### Screening crystals of two elements by effective hole mass

The task was to find, among 9 crystals of two elements, one whose effective hole mass was 0.531 mₑ within 0.030 mₑ. Candidates were calculated one at a time with PBEsol+D3 in PySCF 2.15.1. The geometries used here came from an earlier relaxation with PBEsol. Each candidate's band gap, taken from earlier calculations, is given in the table.

```
candidate	band gap (eV)
CaS (rock salt)	2.3
AlN (wurtzite)	4.1
GaN (wurtzite)	1.8
B6P (R-3m)	2.4
CdTe (zinc blende)	0.6
BaCl2 (fluorite)	5.4
B6Sb (R-3m)	2.1
MgO (rock salt)	4.5
CsAu (CsCl type)	0.6
```

The choice was guided by earlier results for crystals of two elements: a larger band gap mostly went with a larger effective hole mass.

The first candidate was B6P, with an effective hole mass of 0.721 mₑ.

This was too high, so the next candidate had a smaller band gap: B6Sb, at 2.1 eV. It gave 0.522 mₑ.

This was the crystal the search had been looking for, found after two runs.